## Control of mean nearest-neighbour distance in TiWO4 (I-4m2) by biaxial strain in the (001) plane

The aim is to find the biaxial strain in the (001) plane at which TiWO4 (I-4m2) has a mean nearest-neighbour distance of 1.9540 Å, within 0.0030 Å. The mean nearest-neighbour distance is calculated with PET-MAD-S 1.6 in UPET. Calculations are available only at -2.25, -1.5, -0.75 and 0 %.

The search begins at 0 %, with a result of 1.9599 Å.

The value so far is too high. Since stretching a crystal usually moves its atoms apart, the next setting is −0.75 %, which gives 1.9454 Å. The results for −0.75 % and 0 %, two neighbouring settings, lie on either side of 1.9540 Å and both miss the tolerance. The best available setting is 0 %, giving 1.9599 Å. By linear interpolation, the target corresponds to approximately −0.31 %.